Using PET-MAD-S 1.6 in UPET, we search for the biaxial strain in the (001) plane at which the mean nearest-neighbour distance of AuSn4 (Ccce) lies within 0.001 Å of 2.876 Å. We are restricted to the settings -1, 0, +1 and +2 %, and no other runs can be performed.

We begin at 0 % and obtain 2.884 Å.

So far the value is too high. Since stretching a crystal usually moves its atoms apart, the next setting should lie on the side that corrects this, and we therefore try -1 %, which gives 2.876 Å.

Since this is close enough to the target of 2.876 Å, no further runs are needed.